To find the pressure that brings the change in volume per atom of LiPbN (P4_2/mmc) to -2.290 % (within 0.300 %), I ran a series of PET-MAD-S 1.6 calculations in UPET. I can only run the calculations at 1.5, 3, 4.5 and 6 GPa, so the answer has to come from one of those settings.

My first run was at 6 GPa, which gives -7.680 %. A run at one limit of the range gave a value that is too low. The search can only move inward from there. Next comes 4.5 GPa, with a result of -5.998 %.

Linearly, the last two runs point to about 1.2 GPa. I used 1.5 GPa, the nearest available setting, which comes out at -2.187 %. That falls inside the tolerance, and the search took three runs in total.